Target: a minimum optical phonon frequency of 159.6 cm⁻¹ ± 0.9 cm⁻¹ for TiSiC2 (R3m). Runs with PBEsol in VASP vary the biaxial strain in the (0001) plane until the target is met. Runs are possible only at -1.5, -0.75, 0, +0.75 and +1.5 %.

A run at 0 % opens the search with 164.7 cm⁻¹. This exceeds the target, but one result cannot say which way to move. A second run at -1.5 % gives 155.4 cm⁻¹.

A straight line through the last two results puts the target at roughly -0.82 %. At -0.75 %, the nearest setting available, the value is 160.2 cm⁻¹. The value falls within the tolerance. No further run is needed.